Selecting a crystal from the crystals of space group R3m by its minimum direct gap

The aim was to identify, among 15 crystals of space group R3m, a crystal whose minimum direct gap is 0.846 eV to within 0.100 eV, with each candidate calculated in turn by HSE06@PBE in GPAW. Prior to these calculations, all structures were relaxed with PBE+D3(BJ).

For every candidate, the mean atomic mass was available beforehand and is given below.

```
candidate,mean atomic mass (u)
TaNbMo2O11,42.8
AlBPN,20.7
Bi2Te2Se,150.4
BaSiN2,48.4
LuAgPF,83.2
In2PBr,85.1
GaInTeSe,97.8
LaAgTeSe,113.3
K4PbCS,58.2
LiGaNCl,31.5
AuBiAsI,151.9
Sb2Te2S,106.2
AlBiO3,56.8
AlInO3,38.0
ZnSnTe2,109.8
```

Among crystals of space group R3m, a higher mean atomic mass has mostly gone with a smaller minimum direct gap in earlier results, and the choice of candidates is guided by this.

Calculated first, BaSiN2 has a minimum direct gap of 2.280 eV. The value lies above the target, and the next candidate, GaInTeSe, has a higher mean atomic mass of 97.8 u. It yields 0.861 eV. This matches the target of 0.846 eV within the tolerance, so this crystal is the one in question.